The aim here is to find the pressure at which Hf3TiO8 (Pmmm) has a lattice parameter b of 4.9445 Å, give or take 0.0010 Å, using calculations with PET-OMAD-S in UPET. Only certain settings are open to the calculations here, namely 0, 1.5, 3 and 4.5 GPa.

A first calculation at 0 GPa comes out at 4.9719 Å. Because pressure usually shortens the lattice parameters, a value that is too high points towards 3 GPa. Running that setting yields 4.9532 Å. On a straight line through the last two points, the target falls at about 4.4 GPa. The closest setting we can use is 4.5 GPa, and it yields 4.9439 Å. That meets the target: at 4.5 GPa, the result is 4.9439 Å, close enough to 4.9445 Å, after three runs.

The full sequence of calculations, as described above, is set out in the table below.

```
pressure (GPa),b (Å)
0,4.9719
3,4.9532
4.5,4.9439
```